Adjustment of pressure to reach the required lattice parameter a of LaAlO3 (cubic perovskite)

The task was to find the pressure at which the lattice parameter a of LaAlO3 (cubic perovskite) reached 3.762 Å, within 0.003 Å. This was determined with MACE-MPA-0 calculations in MACE 0.3.16. Runs were restricted to 0, 3, 6, 9 and 12 GPa.

The first run, at 3 GPa, gave 3.796 Å. Because pressure usually shortens the lattice parameters, and because the value so far was too high, the search continued with 6 GPa. This run gave 3.779 Å. A straight line through the last two runs reached the target at about 9.0 GPa. The nearest available setting was 9 GPa, which gave 3.762 Å. The result met the target of 3.762 Å within the tolerance, so no further runs were made.